## In search of the right pressure: the density of KAg2PS4 (I-42m)

My question here is simple: what pressure brings the density of KAg2PS4 (I-42m) to 4.141 g/cm³, give or take 0.030 g/cm³? To find out, I ran PET-MAD-S 1.6 calculations in UPET. The settings available to me were limited to 0, 2, 4 and 6 GPa.

The first calculation, at 0 GPa, comes out at 3.794 g/cm³. So far the value was too low. It is well established that pressure raises the density, so the next setting to try was 2 GPa, and it gave 3.989 g/cm³.

Fitting a straight line to the last two runs points to about 3.6 GPa. The nearest setting, 4 GPa, gives 4.160 g/cm³. Since this is within the tolerance, there was no need for another run.